Using r2SCAN in VASP, runs at several settings of biaxial strain in the (010) plane are made until the density of Nb7MoN8 (Pmm2) lies within 0.010 g/cm³ of 8.428 g/cm³. The setting must be one of 0, +0.8, +1.6 and +2.4 %, as no other runs are possible.

Run one is made at +2.4 % and gives 8.134 g/cm³. Known from physics: stretching a crystal usually lowers its density. With the current value too low, the search moves to +0.8 % and obtains 8.324 g/cm³.

A straight line through the last two runs reaches the target at about -0.08 %. The nearest available setting is 0 %, which gives 8.422 g/cm³. Here the result meets the target of 8.428 g/cm³ within the tolerance, and the search is finished.